At which biaxial strain in the (010) plane does the minimum direct gap of H4C9N2O (C2/m) reach 1.82 eV, to within 0.01 eV? Calculations with r2SCAN+rVV10 in the unnamed plane-wave code are used to find out. A run may be requested at -2, -1, 0, +1 and +2 %, but not at any other setting.

At 0 %, the starting point, the result is 1.73 eV. The value is too low. A single run cannot tell us in which direction to move, so we try +1 % next, which gives 1.77 eV.

A linear estimate from the last two runs puts the target at roughly +2.2 %. We therefore run at +2 %, the closest available setting, and obtain 1.82 eV. The value lies inside the tolerance, so the search finishes with three runs.